### Which pressure brings LaOs4As12 (Im-3) to the wanted lattice parameter a

You wanted to know at which pressure LaOs4As12 (Im-3) has a lattice parameter a of 8.53 Å, to within 0.01 Å. I ran r2SCAN in VASP at several settings to find out. The setup allows runs at 0, 3, 6 and 9 GPa, but not at any other setting.

The run at 0 GPa came first, with 8.58 Å. With the current value too high, and given that pressure usually shortens the lattice parameters, the sensible next step was 6 GPa. It produced 8.47 Å.

A linear estimate from the last two runs gives about 2.7 GPa. Running at 3 GPa, the nearest setting available, gave 8.52 Å. This lands close enough to the target of 8.53 Å, and the search ended after three runs.